# Adjusting the share of In replaced by Al to give GaIn3AsP3 (Cm) a chosen band gap

The aim is a band gap of 1.43 eV for GaIn3AsP3 (Cm), within 0.03 eV, by changing the share of In replaced by Al. Each setting was calculated with PBEsol, using the unnamed code. One thing to be aware of is that the setting cannot be varied freely. Runs are possible at 0, 33.3, 50, 83.3 and 100 % and at no other values.

At 33.3 %, the starting point, the result is 0.88 eV.

That lies below the target, and from one run there is no way to know the right direction. So I checked 0 %, and it gives 0.43 eV.

From the last two runs, a linear estimate gives about 74 %. Taking the nearest available setting, 83.3 %, the result is 1.38 eV.

Still not there, although the change went the right way. The next setting is 100 %, further on, and it gives 1.45 eV.

This is close enough to the target of 1.43 eV, and the search ends after four runs.